The question is which biaxial strain in the (0001) plane brings the minimum direct gap of Ga5In3Se6S2 (P3m1) to 1.263 eV, within 0.030 eV. Calculations with HSE06@PBE in GPAW answer it. These calculations start from structures relaxed with r2SCAN+D3(BJ). The set of possible settings is limited to -1, 0, +1 and +2 %.

The first run, at 0 %, gives 1.486 eV. The value is too high, and one run gives no direction. So the next run is at +1 %. It gives 1.274 eV. This is within the tolerance. The search ends.